Finding the pressure at which CuScO2 (P-6m2) reaches a given mean nearest-neighbour distance

We wish to determine the pressure for which CuScO2 (P-6m2) has a mean nearest-neighbour distance of 2.075 Å, allowing a tolerance of 0.002 Å. Each trial is a calculation with PBE, carried out in Quantum ESPRESSO 7.5. Runs may be carried out at 0, 2.5, 5 and 7.5 GPa, and at no other settings.

Starting at 0 GPa, we obtain 2.118 Å. As the value found so far is too high and pressure usually brings the atoms closer together, the search continues with 2.5 GPa. The result at this setting is 2.100 Å.

From a linear estimate based on the last two runs, the target should be reached at about 6.0 GPa. The run at 5 GPa, the nearest possible setting, gives 2.087 Å. A straight line through the last two runs reaches the target at about 7.3 GPa. The nearest available setting is 7.5 GPa, which gives 2.075 Å. The result is within the tolerance, so the target of 2.075 Å is met and no further runs are needed.